Which of 9 crystals that contain barium has a Young's modulus of 39.6 GPa, within 7.0 GPa? The Young's modulus is calculated for one candidate at a time with SevenNet-l3i5 in SevenNet 0.13.0. For each candidate, the volume per atom has already been calculated. The values are as follows.

```
candidate      structure  volume per atom (Å³)
Ba2TiTaO6         P4/mmm                 13.75
Ba2VInO6           Fm-3m                 13.96
BaCa2PbO          P4/mmm                 27.38
BaSrCuO3            Imm2                 16.32
BaHf2PbO6         P4/mmm                 14.61
Ba3Zr2HfO9          Cmmm                 15.22
BaCa2As2          Cmc2_1                 31.72
Ba4ZrTiSn2O12     I4/mmm                 14.43
Ba3ZrSn2O9         P-3m1                 14.89
```

In earlier results for crystals that contain barium, those with a larger volume per atom have mostly shown a lower Young's modulus. The search makes use of this.

1. The search begins with BaHf2PbO6, which gives 221.5 GPa.
2. With the result above the target, BaCa2PbO follows, having a volume per atom of 27.38 Å³, which is larger. Its result is 46.3 GPa.

The result falls within the tolerance of the target, so this is the crystal being sought.